Among 11 crystals of two elements, we look for a density of 10.918 g/cm³ within 0.500 g/cm³, computing each candidate with PBEsol in CP2K 2026.2.

Each candidate comes with a known mean atomic mass, as listed here:

| candidate | structure | mean atomic mass (u) |
|---|---|---|
| CoSn | NiAs type | 88.8 |
| In3Sb | Pmm2 | 116.6 |
| TaAu | P4/mmm | 189.0 |
| CdO | zinc blende | 64.2 |
| PtMo | Pmma | 145.5 |
| Ta2O5 | C2/c | 63.1 |
| PbSe | rock salt | 143.1 |
| LiI | rock salt | 66.9 |
| SiO2 | Ima2 | 20.0 |
| MnAl | P4/mmm | 41.0 |
| HfMn | WC type | 116.7 |

Earlier results indicate that, among crystals of two elements, the density is mostly higher when the mean atomic mass is higher. We let this guide the search. For MnAl, the first candidate, we obtain a density of 5.261 g/cm³. This is too low, so we take a crystal with a higher mean atomic mass next: CoSn, whose mean atomic mass is 88.8 u. It gives 8.576 g/cm³. Drawing a straight line through the last two results, we expect the target at a mean atomic mass of about 122.6 u. The nearest candidate left is HfMn (116.7 u), which yields 11.129 g/cm³. With its value inside the tolerance around the target of 10.918 g/cm³, this crystal completes the search after three runs.